## Screening crystals of space group I4mm for a target minimum optical phonon frequency

Among 13 crystals of space group I4mm, a crystal with a minimum optical phonon frequency of 138 cm⁻¹, within 4 cm⁻¹, is sought. The candidates are calculated individually with SevenNet-l3i5 in SevenNet. Earlier calculations provide the bulk modulus for every candidate, as given in the following table.

| candidate | bulk modulus (GPa) |
|---|---|
| LaAlPbO4 | 139 |
| TaNb3Ge4Sn2Sb2 | 132 |
| TaNb3In2Ge4Sb2 | 125 |
| Zr4Ti4ZnAg3 | 106 |
| TiTaNbC3 | 288 |
| VCoNiSi6 | 167 |
| CoNiRu | 241 |
| Nb2AlCN2 | 273 |
| CoNiCu | 194 |
| CuAg2Mo2 | 175 |
| Al4CoNiAg2 | 138 |
| TaNbCrC3 | 307 |
| TiTaNbN3 | 308 |

Among crystals of space group I4mm, a higher bulk modulus has in earlier results mostly gone together with a higher minimum optical phonon frequency. The search makes use of this tendency.

CoNiCu is calculated first. Its minimum optical phonon frequency is 156 cm⁻¹. Since the value exceeds the target, the next candidate has a lower bulk modulus. This is VCoNiSi6 (167 GPa), which yields 137 cm⁻¹. This crystal therefore meets the requirement, and the search concludes after two runs.